Among 10 crystals that contain scandium, I searched for one with a band gap of 3.514 eV, to within 0.090 eV, calculating candidates one by one with SCAN in GPAW. For reference, here is the mean nearest-neighbour distance of every candidate from earlier calculations.

| candidate | mean nearest-neighbour distance (Å) |
|---|---|
| ScCd (CsCl type) | 3.03 |
| LiScS2 (R-3m) | 2.60 |
| ScCuS2 (P3m1) | 2.34 |
| LiScO2 (P-6m2) | 2.05 |
| MgSc (CsCl type) | 3.11 |
| Sc2AlN3 (P-3m1) | 2.16 |
| ScInNi2 (Heusler) | 2.68 |
| ScCdPS (R3m) | 2.49 |
| ScSe (rock salt) | 2.73 |
| ScInN2 (P3m1) | 2.11 |

I rely on a trend seen in earlier results for crystals that contain scandium: those with a larger mean nearest-neighbour distance mostly have a smaller band gap.

The first run, on LiScS2, gives 1.940 eV. The value falls short, so the next candidate is ScInN2, with the smaller mean nearest-neighbour distance of 2.11 Å. I get 1.745 eV. The rule of thumb fails for ScInN2: the result moved away from the target. Clearly the mean nearest-neighbour distance is not all that matters. I keep searching. To bring the value up I go to a smaller mean nearest-neighbour distance: LiScO2 at 2.05 Å gives 3.468 eV. This crystal meets the target within the tolerance, and I stopped after three runs.